Share of P replaced by As as a control parameter for the mean nearest-neighbour distance of AlGa3In2P6 (Cm)

For AlGa3In2P6 (Cm), the share of P replaced by As is varied until the mean nearest-neighbour distance comes within 0.005 Å of 2.430 Å, with each setting calculated in MACE 0.3.16 at the MACE-MPA-0 level. Runs are restricted to the settings 0, 16.7, 50, 83.3 and 100 %.

Starting at 83.3 %, the first result is 2.493 Å. With the value too high and the direction unknown, the next run is placed at 50 %, where 2.453 Å is found. From a linear estimate based on the last two results, the target is expected near 31 %. The closest setting that can be used is 16.7 %, where 2.432 Å is obtained. With this result inside the tolerance, the search is complete after three runs.